This entry searches 11 crystals that contain silver for a bulk modulus of 145 GPa within 4 GPa, calculating one candidate at a time by PET-OMat-S in UPET 0.3.1. From earlier calculations, the candidates have the formation energies shown here.

| candidate | structure | formation energy (eV/atom) |
|---|---|---|
| Li2AgN | P4/mmm | -0.16 |
| Cs3KAg2As2 | Pm | -0.37 |
| Cd3CoAgAu3 | P4mm | 0.03 |
| In2Ag3Au3 | P-6m2 | -0.12 |
| In2AgSn | P4/mmm | 0.01 |
| Ni3Ag3Mo2 | Pm | 0.40 |
| Ti2Al5Ag | P2 | -0.16 |
| Co9Ag | Amm2 | 0.14 |
| BaGa4Ag3 | P4/mmm | -0.19 |
| Cd7Ag | Fm-3m | 0.00 |
| Al3NiAg2 | P4/mmm | -0.23 |

In earlier results for crystals that contain silver, crystals with a higher formation energy mostly had a higher bulk modulus. I rely on this when picking the next candidate. For Cs3KAg2As2, the first candidate, the result is 13 GPa. That is too low, so I turn to a crystal with a higher formation energy: Co9Ag, whose formation energy is 0.14 eV/atom. It gives 162 GPa. A linear estimate from the last two results places the target near a formation energy of 0.08 eV/atom. The closest remaining candidate is Cd3CoAgAu3 (0.03 eV/atom). It gives 97 GPa. The search ends without a match. From the results so far and the rule that guided the search, the wanted crystal should have a formation energy between 0.03 eV/atom and 0.14 eV/atom, but none of the untried candidates falls in that range. The closest result was that of Co9Ag, at 162 GPa.